Our question is this: which biaxial strain in the (001) plane brings the band gap of W2Mo2Se5S3 (Pm) to 0.758 eV, to within 0.006 eV? To find out, we run calculations with LDA in PySCF. Before these calculations, the crystal structures had been relaxed with a different method, PBE+D3(BJ). We can only run the calculations at the following settings: -2.4, -1.2, 0, +1.2 and +2.4 %. Values in between are not available.

The first run, at 0 %, gives 0.688 eV. We are below the target, and one run is not enough to know the direction. So the next run is at -2.4 %, and it gives 0.761 eV. Good, that lies within the tolerance of the target value. The search ends here. Interpolating between the runs, the value would be exactly 0.758 eV at about -2.30 %.